For SrCaZr2O6 (I-42m), we search for the strain along [001] under uniaxial stress that brings the volume per atom to 13.474 Å³. A result within 0.010 Å³ counts as a match. The method is PBEsol, and the program is VASP. The runs are limited to -2, -1, 0, +1 and +2 %.

At 0 %, the first run gives 13.354 Å³. The value so far is too low. We know that stretching a crystal usually gives it more volume. So the next run used +2 %. It gave 13.472 Å³. This result is within the tolerance. The search took two runs in total.